# Locating the biaxial strain in the (100) plane at which MgB2H8 (P4_2nm) reaches a set strain normal to the plane

For MgB2H8 (P4_2nm), we look for the biaxial strain in the (100) plane at which the strain normal to the plane equals 1.3 % to within 0.1 %. Each run uses PBEsol in Quantum ESPRESSO. We can run the calculation at -1, -0.5, +0.5 and +1 %, but not at any other setting.

Starting from -0.5 %, the calculation returns 0.6 %. Setting -1 % is tried next and gives 1.2 %. The choice follows from the last result being too low, since a crystal that is stretched in a plane usually gets thinner across it. With this, the target is met and the search is complete.